We search 12 crystals that contain germanium for an effective electron mass of 0.46 mₑ within 0.02 mₑ, computing one candidate at a time with GLLB-SC in GPAW 26.7.0. All calculations use geometries relaxed beforehand with PBE.

Previous calculations supply the minimum direct gap of all candidates, listed below.

| candidate | structure | minimum direct gap (eV) |
|---|---|---|
| HfGeO4 | I4_1/a | 6.675 |
| Si13Ge3 | Cm | 1.295 |
| Ge3SnO8 | Cmmm | 2.596 |
| SiGe3Sn2N8 | Pm | 2.537 |
| Si3Ge3N8 | Imm2 | 3.805 |
| Zn2GeSnN4 | Pc | 1.512 |
| Li2GeTeO6 | R3 | 3.522 |
| MgGeP2 | I-42d | 2.608 |
| Si2GeO6 | C2 | 8.004 |
| HfTi2GeO8 | Imm2 | 3.503 |
| Rb4Si2GeCS2 | Cm | 2.651 |
| Si2GeC3 | P6_3mc | 4.470 |

Among crystals that contain germanium, those with a larger minimum direct gap mostly have a larger effective electron mass in earlier results, and this guides our choice.

The first candidate is Si3Ge3N8, and its effective electron mass comes out as 0.39 mₑ.

To raise the value, you take Si2GeC3, with a larger minimum direct gap (4.470 eV), and obtain 0.47 mₑ.

The value is close enough to 0.46 mₑ, so this crystal is the answer.